# Matching a wanted volume per atom within crystals of space group Cm

Among 11 crystals of space group Cm, we look for one with a volume per atom of 20.26 Å³, within 0.60 Å³. Each candidate is calculated in turn with PBE+D3(BJ) in VASP. The table below gives the known mean atomic mass of every candidate.

| candidate | mean atomic mass (u) |
|---|---|
| As4Se3S3 | 63.28 |
| NbMoSe4 | 84.12 |
| AlB5P2N4 | 16.58 |
| Ga2In4Se3S3 | 77.65 |
| Be2I3Br | 79.77 |
| HfPt2TeSe3S2 | 110.81 |
| HfSnSeS3 | 78.73 |
| Zr2HfSnSe8 | 92.62 |
| In3Se2S | 89.08 |
| B7SbN8 | 19.34 |
| NbSeS | 67.98 |

Previous work on crystals of space group Cm shows that their mean atomic masses and volumes per atom mostly increase together, which guides the selection.

First comes AlB5P2N4, whose volume per atom is 12.23 Å³.

Too low. The next candidate should have a higher mean atomic mass, so we take NbSeS (67.98 u). Its result is 20.01 Å³.

This crystal is therefore the one sought, and the search ends after two runs.